To determine which of 9 crystals of space group P3m1 that contain phosphorus has a linear thermal expansion coefficient at 300 K of 4.65 ×10⁻⁶/K (tolerance 0.10 ×10⁻⁶/K), successive PBEsol calculations were performed in VASP, one candidate at a time.

Earlier calculations provide the formation energy of each candidate. These are collected in the following table.

```
candidate  formation energy (eV/atom)
Al2GaSb2P                     -0.1968
Al2GaP3                       -0.5163
Ga2SbP                        -0.1698
Al2AsP                        -0.4932
In2AsP                        -0.1917
GaInP2                        -0.2609
Ga2AsP                        -0.3408
GaInBP3                       -0.0221
Ga2InP3                       -0.3057
```

Earlier data for crystals of space group P3m1 that contain phosphorus suggest that the formation energy and the linear thermal expansion coefficient at 300 K vary together: where the formation energy is higher, the linear thermal expansion coefficient at 300 K is mostly larger as well. The choice of candidates followed this pattern.

1. The first candidate, Al2GaP3, gave a linear thermal expansion coefficient at 300 K of 3.35 ×10⁻⁶/K.
2. Since the value was too low, Ga2InP3 was calculated next, its formation energy of -0.3057 eV/atom being higher. The result was 4.69 ×10⁻⁶/K.

This crystal thus satisfies the target of 4.65 ×10⁻⁶/K and concludes the search.